Dependence of the density of SrCaO4 (I422) on the strain along [001] under uniaxial stress

At what strain along [001] under uniaxial stress does the density of SrCaO4 (I422) come to 4.19 g/cm³, within 0.01 g/cm³? To find out, calculations were run with PBEsol in Quantum ESPRESSO 7.5. Calculations are available only at the settings -1.5, 0, +1.5 and +3 %.

The first run, at 0 %, gives 4.28 g/cm³. At this stage the value was too high. It is known that stretching a crystal usually lowers its density. The search therefore turned to +3 %, and the result was 4.19 g/cm³. The result falls within the tolerance, which ends the search after two runs.